The aim here is to find the pressure at which ZnPb2Te3 (I4/mmm) has a density of 7.508 g/cm³, within 0.020 g/cm³. The calculations use PBE in VASP. The available runs cover 0, 0.5, 1 and 2 GPa, and nothing in between or beyond.

The search begins at 0 GPa, with a result of 7.418 g/cm³. So far the result is too low. We know that pressure raises the density, so the search moves to 0.5 GPa. That run gives 7.520 g/cm³. This lands within the tolerance around the target of 7.508 g/cm³, so no further runs are needed.